For As2Se3 (single layer), we looked for the share of Se replaced by Te at which the mean nearest-neighbour distance was 2.6018 Å, give or take 0.0100 Å. We ran PBEsol in VASP 6.6.1 at one setting after another. We restricted ourselves to 0, 16.7, 50 and 100 %, because no calculations could be carried out at any other setting.

Our first run was at 0 %. It gave 2.4007 Å. We had started at one end of the range, and the result there was already too low. Because no setting lay further out on that side, the search could only continue in the other direction. The next run used 16.7 % and returned 2.4282 Å. Still short of the target, we kept going in the same direction to 100 %. The result was 2.5979 Å. That was close enough, and the search ended here.